Task: among 11 crystals of space group Pmmm, find one with a bulk modulus of 302.65 GPa, within 10.00 GPa. The bulk modulus is calculated one candidate at a time with PBEsol in the unnamed plane-wave code.

For each candidate, earlier calculations have already given the mean nearest-neighbour distance:

| candidate | mean nearest-neighbour distance (Å) |
|---|---|
| Sn3Sb | 3.039 |
| NaAgCl2 | 2.735 |
| Ti3NbN4 | 2.103 |
| Zr3NbO8 | 2.168 |
| CoNiRu2 | 2.551 |
| SrCaSbI | 3.165 |
| HfTa3C4 | 2.225 |
| Co2NiRuSi8 | 2.314 |
| AgPtW3Mo3 | 2.779 |
| Co2Cu2AgAuSn2 | 2.640 |
| AlNiCuIr | 2.507 |

The choice rests on earlier results for crystals of space group Pmmm. There, the bulk modulus is mostly lower where the mean nearest-neighbour distance is larger.

A first run on AgPtW3Mo3 returns a bulk modulus of 281.82 GPa.

Below target, so NaAgCl2 is chosen for its smaller mean nearest-neighbour distance of 2.735 Å. It yields 37.37 GPa.

Mean nearest-neighbour distance pointed one way, but the result for NaAgCl2 went the other. The rule of thumb has limits. To bring the value up, the next candidate has a smaller mean nearest-neighbour distance: Zr3NbO8 (2.168 Å). It returns 261.70 GPa.

Too low. A crystal with a smaller mean nearest-neighbour distance comes next: Ti3NbN4, at 2.103 Å. It gives 309.18 GPa.

With this result, the crystal sought is identified.